Screening crystals that contain barium by elastic constant C44

Among 12 crystals that contain barium, we look for one with an elastic constant C44 of 24 GPa, to within 4 GPa. Candidates are calculated one after another with PBEsol in VASP 6.6.1.

From earlier calculations, the mean nearest-neighbour distance of every candidate is known. The values are:

| candidate | structure | mean nearest-neighbour distance (Å) |
|---|---|---|
| BaSrAsCl | P4/mmm | 3.16 |
| Ba2FeWO6 | Fm-3m | 2.14 |
| BaNa2IN | P4/mmm | 2.71 |
| BaSnO3 | R-3 | 2.18 |
| Ba2TiTaO6 | P4/mmm | 2.17 |
| BaSnS2 | R-3m | 3.01 |
| Ba2ZrTiO6 | P4mm | 2.14 |
| Ba2NbAlO6 | Fm-3m | 2.14 |
| BaHF | half-Heusler | 2.69 |
| Ba2SnPbO6 | Fm-3m | 2.25 |
| Ba2Ca2BiSbS | I4mm | 2.99 |
| BaNa2NCl | P4/mmm | 2.61 |

The choice is guided by earlier results for crystals that contain barium: in these, a larger mean nearest-neighbour distance mostly comes with a lower elastic constant C44. Ba2Ca2BiSbS is calculated first and gives 15 GPa. Since the value is below the target, we move to a smaller mean nearest-neighbour distance and take BaNa2IN, whose mean nearest-neighbour distance is 2.71 Å. The result is 19 GPa. Linear estimate: mean nearest-neighbour distance about 2.36 Å. Nearest remaining candidate: Ba2SnPbO6, 2.25 Å. Result: 72 GPa. A line through the last two points meets the target at a mean nearest-neighbour distance of about 2.67 Å. BaHF, with 2.69 Å, lies closest and yields 26 GPa. The tolerance is met, and the search ends with this crystal.